LDA calculations in SIESTA 5.4.2 locate the pressure that gives Ge3C2 (Imm2) a mean nearest-neighbour distance of 2.053 Å, within 0.003 Å. We can run calculations only at 0, 4, 8 and 16 GPa.

A first calculation at 0 GPa returns 2.070 Å.

The current result is too high, and pressure usually brings the atoms closer together. The search therefore tries 4 GPa next and obtains 2.052 Å.

This is close enough to 2.053 Å to meet the tolerance, so no further runs follow.

Exactly 2.053 Å falls at approximately 3.78 GPa when we interpolate between runs.